Calculations with PET-OMAD-S, run in UPET, can tell us at which pressure the transverse speed of sound of TiAlCu2 (Heusler) comes to 2.99 km/s, within a tolerance of 0.02 km/s. It helps to keep in mind that the calculations cover just 0, 4, 8 and 16 GPa, and nothing beyond these settings.

Starting at 0 GPa, the calculation returns 2.82 km/s.

The first run already used a setting at one end of the available range, and its result came out too low. That leaves only settings on one side to try, so the next run uses 4 GPa. It gives 2.91 km/s.

If the result changed in a straight line, the target would lie at about 7.6 GPa. The run at 8 GPa, the nearest available setting, gives 3.00 km/s.

This is close enough to the target of 2.99 km/s, so the search stops after three runs.

Here are the same runs again, set out in a table in the sequence in which they were done.

| pressure (GPa) | transverse speed of sound (km/s) |
|---|---|
| 0 | 2.82 |
| 4 | 2.91 |
| 8 | 3.00 |